The density of CoRuSi2 (P4mm) depends on the pressure, and PBEsol runs in VASP are used to find where it reaches 7.72 g/cm³, within 0.02 g/cm³. The set of permitted settings is limited to 0, 3, 6, 9 and 12 GPa.

Starting at 0 GPa, the run returns 7.47 g/cm³. 3 GPa is chosen next because the value is too low and pressure raises the density. The calculation returns 7.57 g/cm³. The direction was right, the step too small. Continuing to 6 GPa gives 7.66 g/cm³. From the last two runs, a linear estimate places the target at about 8.0 GPa. At 9 GPa, the nearest setting available, the result is 7.75 g/cm³. Between 6 GPa and 9 GPa the result passes the target of 7.72 g/cm³, but both values stay outside the tolerance and no further setting is available. The best result is 7.75 g/cm³, at 9 GPa. A straight line through the two results reaches the target at about 8.0 GPa.